**Which of the crystals of space group Amm2 has the required transverse speed of sound?**

Among 12 crystals of space group Amm2, which one has a transverse speed of sound equal to 1.92 km/s, to within 0.10 km/s? We answer this by calculating the transverse speed of sound of candidates in turn, using PET-OMat-S in UPET 0.3.1. From earlier calculations, the volume per atom of each candidate is already known, as listed below.

| candidate | volume per atom (Å³) |
|---|---|
| Cd3CoSe4 | 27.6 |
| Mg4GaInAg2S8 | 23.3 |
| VMoSi3Ge | 13.7 |
| ZrHf2Cr3N6 | 10.6 |
| Th2FeReB8 | 10.8 |
| Cd2Hg2TeSeS2 | 29.9 |
| ScZr5GaTe2 | 21.9 |
| CoCu | 11.3 |
| Cd3NiS4 | 23.5 |
| AlB3P4 | 14.0 |
| Ti2VSi3 | 14.1 |
| CoCuBC | 8.3 |

In earlier results for crystals of space group Amm2, those with a larger volume per atom have mostly had a lower transverse speed of sound, so we choose candidates with this in mind.

1. We begin with ZrHf2Cr3N6, and its transverse speed of sound is found to be 3.54 km/s.
2. The result is above the target. The next candidate should have a larger volume per atom, and ScZr5GaTe2, at 21.9 Å³, gives 2.64 km/s.
3. That is too high, so we turn to a crystal with a larger volume per atom: Cd3CoSe4, whose volume per atom is 27.6 Å³. It gives 1.81 km/s.
4. The result is below the target. The next candidate should have a smaller volume per atom, and Cd3NiS4, at 23.5 Å³, gives 1.88 km/s.

That matches the target of 1.92 km/s, so this crystal is the one sought.